### Screening crystals of space group P-43m for a chosen minimum direct gap

Calculations with HSE06@PBE in GPAW 26.7.0, one candidate at a time, are to find which of 11 crystals of space group P-43m has a minimum direct gap of 4.8 eV within 0.1 eV. All structures used here had previously been relaxed with PBEsol. Each candidate's mean atomic mass, known beforehand, is given below.

| candidate | mean atomic mass (u) |
|---|---|
| Ga4AsP3 | 55.8 |
| Na2Cd3S4 | 56.8 |
| Na2Cd3Se4 | 77.7 |
| Na3LiI4 | 72.9 |
| LiPF4 | 19.0 |
| Mg3Ag2Te4 | 88.8 |
| Zn3CdSe4 | 78.1 |
| Al3InP4 | 40.0 |
| Na2Cd3Te4 | 99.3 |
| Ga3AlN4 | 36.5 |
| Si3SnC4 | 31.4 |

Earlier results for crystals of space group P-43m show that those with a higher mean atomic mass mostly have a smaller minimum direct gap. The choice of candidate follows this rule.

1. The first candidate is Na2Cd3Se4, with a minimum direct gap of 1.8 eV.
2. This result is too low, so a crystal with a lower mean atomic mass is taken next: LiPF4, with a mean atomic mass of 19.0 u. It gives 4.8 eV.

This crystal matches the target, and the search ends here.